# Finding the thickness of a hydrogen-capped film with (111) faces that sets the minimum direct gap of Si (diamond)

Question: at which thickness of a hydrogen-capped film with (111) faces does the minimum direct gap of Si (diamond) reach 1.96 eV, within 0.02 eV? We answer this with PBEsol calculations in GPAW 26.7.0. We did not relax the structures again here. They had already been relaxed with PBE. The list of possible settings is fixed: 6.3, 9.5, 12.6 and 15.8 Å. Runs at other settings are not possible.

Starting point: 15.8 Å. This gives 1.61 eV. Run one sat at the edge of the available settings. The value it gave was too low. So the search can only move one way from here. Next up is 9.5 Å, which gives 1.76 eV.

We moved in the right direction but fell short. So we go on to 6.3 Å. The result is 1.96 eV. This value is close enough to the target of 1.96 eV. The search took three runs.

All runs from this page are collected here. They appear in the order they were made.

| thickness (Å) | minimum direct gap (eV) |
|---|---|
| 15.8 | 1.61 |
| 9.5 | 1.76 |
| 6.3 | 1.96 |